### AuBr (P4_2/ncm): finding the share of Au replaced by Pt that gives a chosen distance to the site's neighbours

The task is to find the share of Au replaced by Pt that gives AuBr (P4_2/ncm) a distance to the site's neighbours of 2.449 Å, to within 0.003 Å. The distance to the site's neighbours is calculated with rev-vdW-DF2 in VASP. The available runs are limited to 0, 6.25, 12.5 and 25 %.

At 12.5 %, the calculation yields 2.436 Å. The first result is too low. A second run at 0 % is needed to see the trend, and it gives 2.499 Å. Since the target falls between the values at 0 % and 12.5 %, we try 6.25 %. The result is 2.447 Å. The result falls within the tolerance around the target. The search is complete after three runs.

All of these runs are collected in the following table. They appear in the order in which they were carried out.

```
share replaced (%)	mean distance to neighbours (Å)
12.5	2.436
0	2.499
6.25	2.447
```